Picking a crystal from crystals that contain oxygen by its band gap

Which of these 14 crystals that contain oxygen has a band gap of 4.45 eV, within 0.30 eV? I calculated the band gap with MVS in VASP, one candidate at a time. All structures come from an earlier relaxation with r2SCAN.

For each candidate the mean atomic mass is already known and given here.

```
candidate  structure  mean atomic mass (u)
Al2O3         Cmc2_1                 20.39
AlGaO3           R3c                 28.94
GaSbO4          C2/m                 42.58
AlInO3           R3c                 37.96
Al2O3           R-3c                 20.39
Mg2Sc6O        Fm-3m                 37.15
Si3SnO8        P-4m2                 27.58
ZnGeO3           R3c                 37.20
ZnAlNO        Pmc2_1                 30.59
PbO        rock salt                111.60
Pb4Bi2O       I4/mmm                180.39
SiO2           Fd-3m                 20.03
TiVO4           Pnc2                 27.13
SnSiO4         F-43m                 35.13
```

In earlier results for crystals that contain oxygen, the band gap is mostly smaller when the mean atomic mass is higher. This trend guides the choice.

First candidate: Si3SnO8, with 4.84 eV. To bring the value down I chose SnSiO4, with a higher mean atomic mass (35.13 u). It gives 4.26 eV. This crystal is the match, and the search is finished after two runs.